At what pressure does the mean nearest-neighbour distance of TaNbO4 (Cmmm) come to 2.0114 Å, within 0.0010 Å? This is settled by calculations with VASP using PBE. Only the settings 0, 3, 6 and 9 GPa are accessible to the calculations, which restricts the comparison to these points.

At 3 GPa, the initial calculation yields 2.0285 Å.

The result so far was too high, and since pressure usually brings the atoms closer together, the next run used 9 GPa, which gave 2.0111 Å.

The result is therefore close enough to the target, and the search concluded after two runs.